Target: a band gap of 4.272 eV ± 0.007 eV for CoCl2 (single layer). Setting varied: biaxial strain in its plane. Method: HSE06 in VASP 6.6.1. Lattice parameters and atomic positions were fixed at the values from a PBE relaxation. Runs are available only at 0, +1.2, +2.4 and +3.6 %.

A first calculation at 0 % yields 4.130 eV. A run at one limit of the range gave a value that is too low. The search can only move inward from there. Next comes +2.4 %, with a result of 4.236 eV. The last two results, joined by a straight line, point to about +3.2 %. We run the nearest available setting, +3.6 %, and obtain 4.273 eV. This is within the tolerance, and the search ends.